Using GPAW 26.7.0 with WC, we calculate the density of one candidate at a time until one of the 15 crystals that contain platinum comes within 0.40 g/cm³ of 14.89 g/cm³.

The mean atomic mass of all candidates is known beforehand and is given in the table.

```
candidate	structure	mean atomic mass (u)
CaPt5	P6/mmm	169.25
Al2PtIr	P4/mmm	110.32
TaPt	CsCl type	188.01
Mg2PdPt	Heusler	87.53
LiAl2Pt	Heusler	64.00
Pt7Sn	Fm-3m	185.53
NbPt	CsCl type	143.99
VPt	CsCl type	123.01
MnPt3	Cu3Au type	160.04
AuPt	P4/mmm	196.03
PtRu	P4/nmm	148.07
Ag3Pt	Cu3Au type	129.67
YGa3Pt	I-4m2	98.63
Cu2Pt	CdI2 type	107.39
FeNiPt2	P4/mmm	126.17
```

Among crystals that contain platinum, a higher mean atomic mass has mostly gone with a higher density in earlier results. This tells us where to look first.

1. For AuPt, our first candidate, the calculation gives 20.02 g/cm³.
2. Too high. We therefore choose NbPt, with a lower mean atomic mass of 143.99 u, and obtain 14.36 g/cm³.
3. The linear estimate gives a mean atomic mass of about 148.86 u. The nearest candidate left is PtRu, whose mean atomic mass is 148.07 u, and its result is 17.22 g/cm³.

After three runs, the search ends without a match. The results so far, together with the rule that guided the search, place the wanted crystal at a mean atomic mass between 143.99 u and 148.07 u, but none of the untried candidates falls in that range. The closest result was that of NbPt, at 14.36 g/cm³.